The aim of this series of runs is to find the biaxial strain in the (0001) plane at which the density of Zn2AsI (R3m) reaches 5.09 g/cm³, within 0.01 g/cm³. Each run is a WC calculation in GPAW 26.7.0. Because runs are possible only at -1, 0, +1 and +2 %, any setting outside this list lies beyond what the data set can address.

The search begins at 0 %, where the result is 5.16 g/cm³. The result up to here was too high. Given that stretching a crystal usually lowers its density, the appropriate next setting was +1 %, and it gave 5.09 g/cm³. The result falls within the tolerance around the target 5.09 g/cm³, which ended the search after two runs.